The question is at which number of layers the electron affinity of ZnCl2 (R-3m) reaches 3.67 eV, within 0.02 eV. Calculations with LDA in Quantum ESPRESSO answer it. All structures had first been relaxed with rev-vdW-DF2. The available runs are limited to 1, 2, 3 and 4 layers.

The first run, at 3 layers, gives 3.96 eV. This is too high. One run does not show which way to go. So a second run is made at 4 layers. It gives 4.01 eV. The direction was wrong. The next run is therefore at 2 layers. It gives 3.88 eV. The value moved toward the target but did not reach it. So the next run is at 1 layer, further along. It gives 3.68 eV. This is within the tolerance. The search ends here.